The goal was to identify which of 11 point defects in crystals that contain rubidium has a defect formation energy of 2.852 eV to within 0.300 eV. For this purpose, the defect formation energy was calculated with r2SCAN in VASP, one candidate after another.

The candidates and their maximum shift of a host atom, taken from earlier calculations, are summarised in the following table.

| candidate | crystal structure | defect | max. shift of a host atom (Å) |
|---|---|---|---|
| RbHf2GaO6 | P4/mmm | Ga-on-Hf antisite, cell of 30 atoms | 0.08 |
| RbZn4As3 | P4/mmm | F interstitial, cell of 33 atoms | 0.58 |
| RbVBr3 | P6_3/mmc | Rb vacancy, cell of 29 atoms | 0.07 |
| Rb2Sn2O3 | R-3m | O vacancy, cell of 27 atoms | 0.23 |
| RbNiCl3 | P6_3/mmc | Ni vacancy, cell of 29 atoms | 0.23 |
| CsRbPdCl6 | F-43m | Rb vacancy, cell of 35 atoms | 0.08 |
| RbNaF2 | R-3m | Na interstitial, cell of 29 atoms | 0.49 |
| RbNbO3 | Amm2 | Rb vacancy, cell of 29 atoms | 0.09 |
| Rb2Li2SeS | P2_1/m | S vacancy, cell of 23 atoms | 0.09 |
| Rb2WCl6 | Fm-3m | Rb interstitial, cell of 37 atoms | 1.96 |
| Rb4MoS4 | P-43m | F interstitial, cell of 37 atoms | 0.12 |

Since earlier results for point defects in crystals that contain rubidium show that a lower defect formation energy is mostly found where the maximum shift of a host atom is larger, the search was directed accordingly.

For the first candidate, the Rb vacancy in CsRbPdCl6, we obtain a defect formation energy of 6.101 eV. The value exceeds the target, and we therefore selected the F interstitial in RbZn4As3, whose maximum shift of a host atom of 0.58 Å is larger. Its calculation gives -2.595 eV. The value falls short of the target, and we therefore selected the S vacancy in Rb2Li2SeS, whose maximum shift of a host atom of 0.09 Å is smaller. Its calculation gives 5.131 eV. As the value lies above the target, the search continued with the Na interstitial in RbNaF2, which has a larger maximum shift of a host atom of 0.49 Å and gives 2.643 eV. With agreement within the tolerance, this crystal is the one sought, found after four runs.